Matching a desired ionisation energy among films that contain phosphorus

Which of 10 films that contain phosphorus has an ionisation energy of 5.9 eV, within 0.1 eV? To find out, the ionisation energy is calculated with PBEsol in Quantum ESPRESSO, one candidate at a time. Earlier calculations already provide the band gap of each candidate, listed in the table below.

```
candidate           crystal structure                   film  band gap (eV)
Al3Ga2P5(010)                      Cm                  3.9 Å          2.008
YZnPO(11-20)                     R-3m                  3.8 Å          1.808
Ga2In3As2P3(010)                 Imm2                  4.1 Å          1.044
InP(110)                  zinc blende                 14.5 Å          0.985
Al2AsP(110)                    Pmn2_1                  6.8 Å          1.619
AlGaInP3(11-20)                  P3m1                  7.9 Å          1.268
Ga2In2AsPN2(11-20)                  –  7 Å, P at the surface          0.167
AlGa2AsP2(100)                  I-4m2                  7.8 Å          1.028
Ba2TlPCl2(11-20)                P-6m2                  6.6 Å          0.172
Ga2InP3(11-20)                   P3m1                  7.9 Å          1.209
```

For films that contain phosphorus, previous calculations show that those with a larger band gap usually also have a higher ionisation energy, and the search makes use of this trend.

The search starts with AlGaInP3(11-20), which gives 5.5 eV. The result falls short, which calls for a crystal with a larger band gap. The choice falls on Al2AsP(110), at 1.619 eV, and the calculation gives 5.6 eV. That is too low, so the next candidate should have a larger band gap: YZnPO(11-20), with 1.808 eV. It gives 4.8 eV. With YZnPO(11-20), the value went the wrong way, which shows that the band gap is not the only thing that matters. Even so, the search carries on. Since the value is below the target, the search moves to a crystal with a larger band gap, namely Al3Ga2P5(010) (2.008 eV), which gives 5.9 eV. That is within the tolerance, so this crystal is the one the search was looking for, found after four runs.